Which of 12 crystals of two elements has a volume per atom of 35.84 Å³, within 0.60 Å³? We answer this by calculating candidates one by one with r2SCAN+D3(BJ) in the unnamed plane-wave code.

The candidates and their known mean atomic mass are these:

| candidate | mean atomic mass (u) |
|---|---|
| WSe2 (R3m) | 113.9 |
| BeSe (zinc blende) | 44.0 |
| CF4 (C2/c) | 17.6 |
| TeSe11 (C2) | 83.0 |
| ZnI2 (P4_2/nmc) | 106.4 |
| PS2 (C2/m) | 31.7 |
| RuP3 (P-1) | 48.5 |
| SnO (Cmce) | 67.4 |
| CdO (rock salt) | 64.2 |
| NiS2 (P6_3mc) | 40.9 |
| SrCl2 (fluorite) | 52.8 |
| TiSi2 (Fddd) | 34.7 |

For crystals of two elements, a higher mean atomic mass mostly goes with a larger volume per atom, as earlier results show. We use this to choose among the candidates. A first calculation for BeSe yields a volume per atom of 16.90 Å³. Being below the target, this points to a higher mean atomic mass, so we try ZnI2 at 106.4 u. It yields 36.11 Å³. This is the crystal that was sought, so the search ends here.